**A search for a target transverse strain of Mo3Sb7 (Im-3m) by adjusting the strain along [001] under uniaxial stress**

Calculations with PET-OMat-S in UPET 0.3.1 are used to find the strain along [001] under uniaxial stress at which Mo3Sb7 (Im-3m) has a transverse strain of 0.26 %, to within 0.06 %. The choice is limited to -2, -1, +1 and +2 %, because runs were possible only at these settings.

Starting at -2 % gives a value of 0.62 %. Up to this point the value was too high. It is known that a crystal that is stretched in one direction usually shrinks across it, so the search moved to +1 % and obtained -0.30 %.

The last two runs give a linear estimate of about -0.8 %. The nearest setting to this is -1 %, where the result is 0.29 %. The difference from the target is within the tolerance, and the search was complete after three runs.